Using SevenNet-0+D3(BJ) in SevenNet, the density is calculated for one candidate after another, in order to find which of 14 crystals that contain tin reaches 5.5 g/cm³ within 0.2 g/cm³. The following table gives the mean atomic mass of all candidates, as known beforehand.

<table>
<tr><th>candidate</th><th>mean atomic mass (u)</th></tr>
<tr><td>Si2SnO6 (C222)</td><td>30.10</td></tr>
<tr><td>Li8SnO6 (R-3)</td><td>18.01</td></tr>
<tr><td>SiSnN2O (Cc)</td><td>38.16</td></tr>
<tr><td>Hf2TiSnO8 (Immm)</td><td>54.30</td></tr>
<tr><td>GeSnO4 (P-42_1m)</td><td>42.56</td></tr>
<tr><td>SrTi2SnO6 (P4/mmm)</td><td>39.81</td></tr>
<tr><td>Ca2SnPbF8 (P4mm)</td><td>46.50</td></tr>
<tr><td>HfSnSe2S2 (Pm)</td><td>86.54</td></tr>
<tr><td>TiSnPb2O6 (Fm-3m)</td><td>67.70</td></tr>
<tr><td>Zn2Cd3Sn3O8 (C2)</td><td>59.51</td></tr>
<tr><td>Hf2SiSnO8 (Imm2)</td><td>52.65</td></tr>
<tr><td>Sr2HfSnO6 (P4/mmm)</td><td>56.84</td></tr>
<tr><td>Sn3Se4S2 (P-1)</td><td>81.79</td></tr>
<tr><td>SnO2 (Pbcn)</td><td>50.24</td></tr>
</table>

Among crystals that contain tin, a higher mean atomic mass has in earlier results mostly gone with a higher density, and the search is guided accordingly.

1. The first candidate is Hf2TiSnO8, whose density comes out as 7.5 g/cm³.
2. The value is too high. Taking Si2SnO6 next, whose mean atomic mass is 30.10 u and thus lower, gives 3.1 g/cm³.
3. The last two results, joined by a straight line, point to a mean atomic mass of about 43.30 u. The nearest candidate left is GeSnO4 (42.56 u), which gives 6.5 g/cm³.
4. A straight line through the last two results puts the target at a mean atomic mass of about 38.90 u. Of the crystals left, SiSnN2O comes nearest, with 38.16 u. It gives 4.2 g/cm³.
5. The last two results suggest, by a linear estimate, a mean atomic mass of about 40.65 u. SrTi2SnO6 is closest among those left, at 39.81 u. It yields 5.5 g/cm³.

This crystal is therefore the one sought, and the search ends.